**Finding the biaxial strain in the (0001) plane that gives GaSe (R3m) a target mean nearest-neighbour distance**

I look for the biaxial strain in the (0001) plane that gives GaSe (R3m) a mean nearest-neighbour distance of 2.4444 Å, within 0.0020 Å. Method: PET-OMat-S+D3(BJ), run in UPET. My choice is limited to -3, -1.5, 0, +1.5 and +3 %.

First run, at 0 %: 2.4650 Å.

Current result: too high. Because stretching a crystal usually moves its atoms apart, the next setting is −1.5 %. It gives 2.4549 Å.

A linear estimate gives about −3.1 %. I take −3 %, the nearest setting, and get 2.4438 Å.

That is within the tolerance, so I stop here.